One by one, 12 crystals that contain palladium are calculated with PET-OMAD-S in UPET, with the goal of finding a shear modulus of 20.7 GPa within 2.0 GPa. Earlier calculations provide the volume per atom for all of the candidates, summarised in the table that follows.

| candidate | structure | volume per atom (Å³) |
|---|---|---|
| Sc2NiPd | Heusler | 16.4 |
| Pd6Si2Ge | P-6 | 14.2 |
| Mg4Ag3PdSb4 | P-43m | 22.0 |
| CsK3Pd2Cl8 | Fmmm | 30.5 |
| Y2InPdGe4 | P4/mmm | 19.3 |
| AuPd2Te6 | P-31m | 24.3 |
| ScAlPd2 | Heusler | 15.7 |
| PdPt3Si3Ge | Pm | 15.1 |
| PdRu | P4/mmm | 13.9 |
| Li4In2CdPd | R3m | 17.0 |
| K2PdBr4 | P4/mmm | 33.1 |
| Pd5PtGe3 | Amm2 | 14.8 |

For crystals that contain palladium, earlier results indicate that the shear modulus is mostly lower where the volume per atom is larger. This relation helps in choosing which candidate to try.

For Pd5PtGe3, the first candidate, the calculated shear modulus is 37.3 GPa. Since the value is too high, we move to a crystal with a larger volume per atom, namely Li4In2CdPd at 17.0 Å³. Its result is 19.9 GPa. The search thus ends with this crystal, which matches the target of 20.7 GPa within the tolerance. In total it took two runs.